**A computational search of crystals that contain phosphorus for a specified effective hole mass**

Using r2SCAN+rVV10 in VASP 6.6.1, we calculate the effective hole mass of 15 crystals that contain phosphorus in sequence until one reaches 0.376 mₑ within 0.040 mₑ.

The table lists the band gap for every candidate, taken from previous calculations.

```
candidate	structure	band gap (eV)
Al3B5P2N6	P3m1	0.315
LiZnP	half-Heusler	1.524
SnPBr	P3m1	0.854
SnPS3	R-3	1.683
In2AsP	P-4m2	0.560
Al2Ga2Sb3P	Cmm2	0.466
AgBiP2Se6	R-3	1.633
AlB2PN2	I-4m2	1.383
NiPSe3	R-3	1.228
Al2B4P3N3	Amm2	0.937
BP	P6_3/mmc	0.845
NbTl3P2Cl2	Fmm2	1.094
B3PN2	Cmcm	1.079
Ca3PN	Pm-3m	1.081
B2PN	P-4m2	0.655
```

Guided by earlier results for crystals that contain phosphorus, in which the effective hole mass is mostly larger where the band gap is larger, the search proceeds accordingly.

For Al2B4P3N3, the first candidate, the effective hole mass comes out as 0.622 mₑ.

The value is too high. Next comes B2PN, with a smaller band gap of 0.655 eV, giving 0.276 mₑ.

A linear estimate from the last two results places the target near a band gap of 0.737 eV. The closest remaining candidate, BP at 0.845 eV, yields 0.352 mₑ.

After three runs, this crystal is identified as the one sought.